This experiment determines, with PET-OMat-S in UPET, the biaxial strain in the (11-20) plane at which Y2ZnO4 (R3m) has a mean nearest-neighbour distance within 0.002 Å of 2.089 Å. The available settings are limited to -4.5, -3, -1.5 and 0 %, and each run uses one of these.

Run 1, at 0 %, gives 2.119 Å.
The current result is too high. It is known that stretching a crystal usually moves its atoms apart, so the search moves to -1.5 %, where the value is 2.107 Å.
Right direction, insufficient step. Next run at -3 %: 2.096 Å.
Drawing a straight line through the two latest results puts the target near -4.0 %, so the next run is at -4.5 %. It gives 2.088 Å.
This meets the target of 2.089 Å within the tolerance, and the search stops here.